### Pressure needed to reach a target lattice parameter c for AlBN2 (Pmm2)

Goal: find the pressure at which AlBN2 (Pmm2) has a lattice parameter c of 9.977 Å within 0.001 Å, using rev-vdW-DF2 calculations in Quantum ESPRESSO. At settings other than 0, 1, 2 and 4 GPa, no runs can be done.

At 0 GPa, the first run gives 10.001 Å. Next is 2 GPa, chosen because pressure usually shortens the lattice parameters and the value so far is too high. It gives 9.988 Å. Following a straight line through the last two runs leads to about 3.7 GPa. At 4 GPa, nearest to that, the result is 9.977 Å. This falls within the tolerance, so the search for 9.977 Å ends with three runs.

Each run named in the text is listed here, earliest first.

| pressure (GPa) | c (Å) |
|---|---|
| 0 | 10.001 |
| 2 | 9.988 |
| 4 | 9.977 |